We want the biaxial strain in the (001) plane at which Sb4Te3Se3 (Cm) has a density of 6.65 g/cm³, give or take 0.01 g/cm³. The runs below use LDA in VASP 6.6.1. Only the following settings are available for the runs: -2.25, -1.5, -0.75 and 0 %.

A first calculation at 0 % comes out at 6.50 g/cm³. At this point the result is too low. The physics helps here: stretching a crystal usually lowers its density. So -1.5 % is the sensible next step, and it returns 6.61 g/cm³. A linear estimate from the last two runs says about -2.05 %. So the next run is at -2.25 %, the nearest available, giving 6.66 g/cm³. That is within the tolerance, so the search stops here.

All of the runs discussed so far, in the sequence they were performed:

```
strain (%),density (g/cm³)
0,6.50
-1.5,6.61
-2.25,6.66
```